The question was at which strain along [100] under uniaxial stress the density of states near the Fermi level of HfVO4 (Cmmm) would reach 0.489 states/eV per atom, within 0.004 states/eV per atom, and we answered it with PBE calculations in SIESTA. Only the settings -0.8, 0, +0.8 and +1.6 % are admissible for the calculations.

To begin with we ran at 0 %, and the result was 0.519 states/eV per atom. That was too high, and from one run we could not tell which way to move, so we ran a second one at +1.6 %. It gave 0.571 states/eV per atom. The linear estimate from the last two runs put the target at about −0.92 %, so we went to −0.8 %, the nearest available setting. That gave 0.488 states/eV per atom. That was within the tolerance, so we stopped there.